The lattice parameter b of TaCu3As2I2 (Cmm2) depends on the pressure, and PET-MAD-S 1.6 runs in UPET are used to find where it reaches 7.58 Å, within 0.03 Å. Only the settings 0, 1.5, 3 and 6 GPa are supported for runs.

A first calculation at 1.5 GPa gives 8.01 Å. The current value is too high. Since pressure usually shortens the lattice parameters, the next run uses 6 GPa, which gives 7.57 Å. The result matches the target 7.58 Å within the tolerance, so no further runs are needed.